At which biaxial strain in the (001) plane does the density of HfSiGe2O8 (Pm) come to 6.904 g/cm³, within 0.010 g/cm³? This was determined from PBEsol calculations in the unnamed code. Only the settings -1.6, -0.8, 0, +0.8 and +1.6 % are accessible in the present set of runs.

At 0 %, the initial calculation yields 6.796 g/cm³. At this stage the result was too low. It is known that stretching a crystal usually lowers its density, so -1.6 % was chosen next, giving 6.898 g/cm³. The result agrees with the target of 6.904 g/cm³ within the tolerance, so the search stopped here.